For MgHgPb3Te5 (R3m), the question is which pressure yields a density of 8.285 g/cm³ within 0.050 g/cm³. Calculations with PBE, carried out in VASP 6.6.1, provide the answer. Calculations are available only at the following settings: 0, 2, 4 and 6 GPa.

The search opens with a run at 0 GPa, which gives 7.609 g/cm³.

The current value is too low, and the physics offers a clear guide here: pressure raises the density. Following this, the search turns to 2 GPa, where the value is 7.955 g/cm³.

A straight line through the last two runs reaches the target at about 3.9 GPa. The nearest available setting is 4 GPa, which gives 8.254 g/cm³.

This meets the target of 8.285 g/cm³ within the tolerance, which concludes the search after three runs.